Searching crystals that contain silicon for a target minimum direct gap

Using PW91 in GPAW 26.7.0, the minimum direct gap is calculated candidate by candidate until one of the 17 crystals that contain silicon comes within 0.20 eV of 1.11 eV. The following table lists the known mean atomic mass of each candidate.

| candidate | mean atomic mass (u) |
|---|---|
| TiSi2O6 (C222) | 22.2 |
| HfSiO4 (F-43m) | 45.1 |
| ZrSiC2 (P3m1) | 35.8 |
| Si3Sn (R3m) | 50.7 |
| Si3N4 (I-43d) | 20.0 |
| HfSiO4 (Cmmm) | 45.1 |
| HfSi2O6 (C222) | 36.7 |
| ZrSiO4 (Cmmm) | 30.6 |
| ZrSiC2 (P6_3mc) | 35.8 |
| SiO2 (I-42d) | 20.0 |
| Si2Ge (Imm2) | 42.9 |
| SiGe3 (P3m1) | 61.5 |
| ZnHgSiSe4 (I-4) | 87.1 |
| SiGe (wurtzite) | 50.4 |
| SiGeO4 (I-4) | 27.5 |
| Si2CO6 (C222) | 18.2 |
| SnSiO4 (F-43m) | 35.1 |

The choice of candidates follows a pattern seen in earlier results for crystals that contain silicon: a higher mean atomic mass mostly comes with a smaller minimum direct gap.

A first calculation for TiSi2O6 yields a minimum direct gap of 4.17 eV.

Too high. The search turns to HfSiO4 (F-43m), whose mean atomic mass of 45.1 u is higher, and finds 4.79 eV.

Contrary to the rule of thumb, HfSiO4 (F-43m) took the value further from the target. Clearly mean atomic mass does not decide everything, and the search continues. Since the value is above the target, a candidate with a higher mean atomic mass is chosen: ZnHgSiSe4, at 87.1 u. Its result is 1.30 eV.

This crystal is the one that was looked for, found after three runs.